For Sb2Te2S (R3m), we searched for the pressure yielding a mean nearest-neighbour distance of 2.8815 Å within 0.0030 Å, with each run calculated at the PET-OMat-S+D3(BJ) level in UPET. Runs can be carried out only at 0, 1.5, 3 and 6 GPa, with no intermediate settings.

A first calculation at 0 GPa gives a value of 2.8966 Å.
It is known that pressure usually brings the atoms closer together. As the value reached so far is too high, the search moves to the side this points to, where 1.5 GPa gives 2.8795 Å.
This value is within the tolerance, so the search ends after two runs.
Interpolated between the runs, the setting giving precisely 2.8815 Å lies at about 1.32 GPa.